**Finding the biaxial strain in the plane normal to [001] that gives Mg2Ge (antifluorite) a chosen volume per atom**

The question here is which biaxial strain in the plane normal to [001] brings the volume per atom of Mg2Ge (antifluorite) to 22.24 Å³, with a tolerance of 0.06 Å³. The runs were done with PBE in the unnamed code. Keep in mind that runs can be done only at -2.3, 0, +0.45 and +3.2 %.

We start at 0 % and obtain 22.06 Å³. So far the result is too low, and stretching a crystal usually gives it more volume. That points to +0.45 % as the next setting. It gives 22.22 Å³. That is close enough to the target of 22.24 Å³, and the search stops.